Consider CuSe (P4/nmm). Calculations with PBE+D3(BJ) in GPAW are used to find the strain along [100] under uniaxial stress at which its volume per atom equals 18.08 Å³, to within 0.01 Å³. We are restricted to the settings -2.25, -1.5, -0.75 and 0 %, and no other runs can be performed.

We begin at −2.25 % and obtain 17.93 Å³. At this stage the value is too low. It is known that stretching a crystal usually gives it more volume, and so the setting −1.5 % should bring the value closer to the target. The run gives 17.98 Å³. From a linear estimate through the last two runs, the target should lie near 0.00 %. The closest setting on offer is 0 %, which gives 18.08 Å³. Since this is close enough to the target of 18.08 Å³, no further runs are needed.